# Selection of crystals that contain tantalum by formation energy

PET-OMat-S calculations in UPET are used to find, among 12 crystals that contain tantalum, one with a formation energy of -0.4663 eV/atom. A result within 0.0400 eV/atom counts as a match. Candidates are calculated one by one.

The mean nearest-neighbour distances of the candidates come from earlier calculations. They are as follows.

<table>
<tr><th>candidate</th><th>mean nearest-neighbour distance (Å)</th></tr>
<tr><td>Ti2Ta2VN5 (P-6m2)</td><td>2.1521</td></tr>
<tr><td>Ta3Nb5 (Pmmm)</td><td>2.8671</td></tr>
<tr><td>TiTa2VB4 (P2/m)</td><td>2.2229</td></tr>
<tr><td>TaNiSi (half-Heusler)</td><td>2.4495</td></tr>
<tr><td>Ta3CrCN3 (Pm)</td><td>2.1551</td></tr>
<tr><td>Ta3VS10 (P4mm)</td><td>2.2967</td></tr>
<tr><td>TaAgP2 (R-3m)</td><td>2.6265</td></tr>
<tr><td>TiTaSiGe (Pmmn)</td><td>2.5779</td></tr>
<tr><td>TiTa3Si6Ge2 (C2)</td><td>2.5772</td></tr>
<tr><td>TaSi (P6_3/mmc)</td><td>2.4946</td></tr>
<tr><td>TaCo2Ag (Heusler)</td><td>2.6130</td></tr>
<tr><td>ZrTi2TaSi4 (Cmmm)</td><td>2.6300</td></tr>
</table>

Within crystals that contain tantalum, the formation energy is mostly higher where the mean nearest-neighbour distance is larger. Earlier results show this trend. It guides which candidate comes next. First candidate: Ti2Ta2VN5, with a formation energy of -1.3168 eV/atom. The value falls short. Moving to a larger mean nearest-neighbour distance, the next candidate is TiTaSiGe (2.5779 Å). It gives -0.3363 eV/atom. By a straight line through the last two results, the target lies at a mean nearest-neighbour distance of about 2.5214 Å. Among those not yet calculated, TaSi is closest, with 2.4946 Å. Its result is 0.2491 eV/atom. TaSi did not behave as the rule of thumb expects. Its result went further from the target. So the mean nearest-neighbour distance alone does not decide. Since the result is too high, the next candidate has a smaller mean nearest-neighbour distance. Ta3CrCN3, with 2.1551 Å, gives -0.8486 eV/atom. A linear estimate from the last two results gives a mean nearest-neighbour distance of about 2.2733 Å. The closest remaining candidate is Ta3VS10, at 2.2967 Å. The result is -0.4440 eV/atom. The search ends with this crystal, after five runs. Its result is within the tolerance.